PtSi (Pnma): the share of Si replaced by Al needed for a target lattice parameter a

Calculations with PBEsol in VASP determine at which share of Si replaced by Al the lattice parameter a of PtSi (Pnma) reaches 5.567 Å, to within 0.002 Å. Only the settings 0, 6.25, 12.5 and 25 % can be computed.

Starting at 25 %, the value is 5.538 Å. Starting from an end of the range gave a value that was too low. All remaining settings lie on one side, and 12.5 % is next. The result is 5.562 Å. The step helped but did not reach the target. A run further on, at 0 %, yields 5.585 Å. Since the target falls between the values at 0 % and 12.5 %, the run at 6.25 %, between them, comes next and gives 5.567 Å. The value falls within the tolerance, and no further runs are needed.